This entry identifies which of 13 crystals of space group R3m has a mean nearest-neighbour distance of 1.5125 Å, within 0.0200 Å. It calculates the mean nearest-neighbour distance for one candidate at a time with PET-OMAD-S in UPET. Below, the table shows the mean atomic mass of each candidate, available beforehand.

```
candidate,mean atomic mass (u)
Ga3In2N5,50.88
Mg3BeSeS3,32.13
CuAgBr2,82.81
Ta3W2Si2C3,100.27
MgCd4Se5,86.88
NaCNO,16.25
Al2Ga3AsP4,46.20
Ge3Sn2Te2Se3,94.74
MgSe,51.64
MgAl3InCdS8,42.07
GaInAsP,72.61
Zn2TeSe,84.33
Ga2AsP,61.34
```

In earlier results for crystals of space group R3m, the mean nearest-neighbour distance is mostly larger when the mean atomic mass is higher. The candidates are chosen with this in mind.

Mg3BeSeS3 comes first and gives 2.3296 Å. The result exceeds the target. The search moves to a lower mean atomic mass and takes NaCNO (16.25 u), which gives 1.5116 Å. This crystal meets the target of 1.5125 Å, so no further candidate follows.